The task is to find the strain along [0001] under uniaxial stress at which AlH3 (R-3c) has a minimum direct gap of 2.179 eV, within 0.020 eV. Each trial is a PBE calculation in VASP 6.6.1. Only the settings -2, -1, 0, +1 and +2 % can be computed. Intermediate values are not available.

At 0 % the calculation gives 2.276 eV.

Since the result is too high and its trend is not yet known, a second calculation is carried out at +1 %, giving 2.182 eV. That result is close enough to the target of 2.179 eV, and the search ends after two runs.